Which share of O replaced by S gives ZnO (zinc blende) a longitudinal speed of sound of 5.48 km/s, within 0.02 km/s, is determined here by calculations with PBE in GPAW 26.7.0. Runs could be performed at 0, 25, 50, 75 and 100 % and at no other settings.

At 75 %, the first run yields 5.40 km/s. Since the value is too low and a single run gives no direction, a second one follows at 100 %, yielding 5.34 km/s. The last two runs, joined by a straight line, point to about 42 %. The closest available setting, 50 %, gives 5.47 km/s. So 50 % is the answer, with a value of 5.47 km/s, found after three runs.

Listed below, in order of execution, are all the runs discussed so far.

```
share replaced (%)  longitudinal speed of sound (km/s)
75                                                5.40
100                                               5.34
50                                                5.47
```